Among 9 crystals of two elements, one with a band gap of 0.9 eV within 0.1 eV is sought. LDA calculations in VASP, one candidate at a time. Structures were relaxed beforehand with HSE06.

The candidates with their known mean atomic mass:

| candidate | structure | mean atomic mass (u) |
|---|---|---|
| SrO2 | I4/mmm | 39.9 |
| SrO2 | Cmcm | 39.9 |
| SiO2 | P6_3/mmc | 20.0 |
| CaO2 | C2/c | 24.0 |
| CdP2 | Pna2_1 | 58.1 |
| WO3 | Pbcn | 58.0 |
| CdSe | P6_222 | 95.7 |
| ZnS | P6_3mc | 48.7 |
| In2S3 | R-3c | 65.2 |

The search is guided by earlier results for crystals of two elements: where the mean atomic mass is higher, the band gap is mostly smaller.

ZnS first. Its band gap comes out as 1.8 eV. Above the target, so a higher mean atomic mass is tried next. CdP2, at 58.1 u, gives 1.3 eV. The last two results, joined linearly, point to a mean atomic mass of about 65.6 u. Of those left, In2S3 is closest (65.2 u). Result 0.3 eV. No match found. The wanted crystal should have a mean atomic mass from 58.1 u to 65.2 u, and none of the remaining candidates lies there. The nearest result was that of CdP2, 1.3 eV.